Which of 11 crystals that contain oxygen reaches a mean nearest-neighbour distance of 2.213 Å, within 0.020 Å? Candidates are calculated one after another with PBE in VASP. The candidates, with their known mean atomic mass:

| candidate | structure | mean atomic mass (u) |
|---|---|---|
| K2TiWO6 | R3m | 40.59 |
| TiO2 | Pbca | 26.62 |
| BaCaSO | R3m | 56.37 |
| FeI3O9 | P6_3 | 44.66 |
| AgSbO3 | R-3c | 55.53 |
| ZrSi3O8 | Cm | 25.29 |
| GeCO4 | Cc | 24.77 |
| SrAl2PbO6 | P4/mmm | 44.48 |
| BaCaSn2O6 | P4/mmm | 51.08 |
| KNa2AuO2 | Imm2 | 52.34 |
| Al2O3 | Pna2_1 | 20.39 |

The choice is guided by earlier results for crystals that contain oxygen: where the mean atomic mass is higher, the mean nearest-neighbour distance is mostly larger as well.

Candidate one, K2TiWO6, yields 2.033 Å. The result is below target. Next is BaCaSn2O6, with a higher mean atomic mass of 51.08 u, giving 2.218 Å. This is close enough to 2.213 Å. The crystal sought has been found after two runs.